Searching among crystals that contain yttrium for a target maximum zone-centre phonon frequency without LO shift

Which of 8 crystals that contain yttrium has a maximum zone-centre phonon frequency without LO shift of 581.01 cm⁻¹, to within 20.00 cm⁻¹? To answer this, the maximum zone-centre phonon frequency without LO shift is calculated with MACE-MPA-0 in MACE for one candidate at a time. The table below lists the volume per atom of each candidate, taken from earlier calculations.

\begin{tabular}{lr}
\hline
candidate & volume per atom (Å³) \\
\hline
Y6ScGaN8 (P2/m) & 13.8 \\
YCuSeO (R3m) & 18.3 \\
LaYAl2O6 (Fm-3m) & 10.7 \\
LaYTaNbO8 (P2) & 13.4 \\
YScGaN3 (I4mm) & 12.8 \\
Y2NiO4 (I4/mmm) & 12.1 \\
YP (rock salt) & 22.8 \\
LaY3B4O12 (R32) & 13.0 \\
\hline
\end{tabular}

Among crystals that contain yttrium, a larger volume per atom has in earlier results mostly gone together with a lower maximum zone-centre phonon frequency without LO shift. The search draws on this tendency.

For LaY3B4O12, the first candidate, the calculation yields 1211.63 cm⁻¹.

The result lies above the target. A candidate with a larger volume per atom is therefore selected, namely YP, at 22.8 Å³, and its calculation yields 239.90 cm⁻¹.

On a linear estimate, the target should be met at a volume per atom near 19.4 Å³. YCuSeO, with a volume per atom of 18.3 Å³, is the nearest of the remaining crystals and gives 347.81 cm⁻¹.

Since the value falls short of the target, the next candidate should have a smaller volume per atom. The choice falls on Y6ScGaN8 (13.8 Å³), which gives 568.10 cm⁻¹.

With this value, the crystal meets the target of 581.01 cm⁻¹ and the search is complete after four runs.